My aim was to find the strain along [001] under uniaxial stress for which the volume per atom of Li2Te (antifluorite) comes to 22.01 Å³ with an accuracy of 0.02 Å³. I did this with PBEsol in Quantum ESPRESSO 7.5. I could only run the calculations at -4.5, -3, -1.5 and 0 %.

I started at 0 % and got 22.34 Å³.

Because stretching a crystal usually gives it more volume, and my value was too high, I tried -3 % next and obtained 22.02 Å³.

Since this lies within the tolerance, I took it as the final result and stopped.